The question addressed here is at which biaxial strain in the (001) plane the band gap of MgAl2O4 (spinel) comes to 9.071 eV, allowing a deviation of 0.006 eV. Calculations with GLLB-SC, run in GPAW, are used to answer it. Structural relaxation was done in a separate, earlier step with PBEsol, and the values here were computed on the resulting structures. Runs can be carried out at -1.5, -1, -0.5 and 0 % and at no other settings.

At 0 %, the starting point, the calculation yields 8.942 eV. The search began at one end of the settings, where the result turned out too low. Only one direction was left open after that, and the following run, at −1 %, gave 9.028 eV. A straight line through the last two runs reaches the target at about −1.50 %. The nearest available setting is −1.5 %, and the run there gives 9.069 eV. This meets the target of 9.071 eV within the tolerance, and the search stopped after three runs in total.